## The minimum direct gap of ZnS (P6_3mc) as a function of shear strain between [11-20] and [1-100]: locating the target

The question for ZnS (P6_3mc) is at which shear strain between [11-20] and [1-100] its minimum direct gap reaches 3.442 eV, within 0.007 eV. We are answering it with HSE06@PBE calculations in GPAW. Before these calculations, we relaxed all structures with PBEsol. Only 0, +1.5, +3 and +4.5 % are open to us as settings for the runs.

Starting from 0 %, we get 3.457 eV. A value that is too high from the very end of the range narrows things down to one side. Our next run therefore used +3 %, and it returned 3.379 eV.

The target sits between the values at 0 % and +3 %. A run at +1.5 %, between those two, gives 3.420 eV. No setting meets the tolerance. The neighbours 0 % and +1.5 % bracket the target of 3.442 eV, with 0 % nearer at 3.457 eV. Drawing a straight line between their results, we would expect 3.442 eV at about +0.6 %.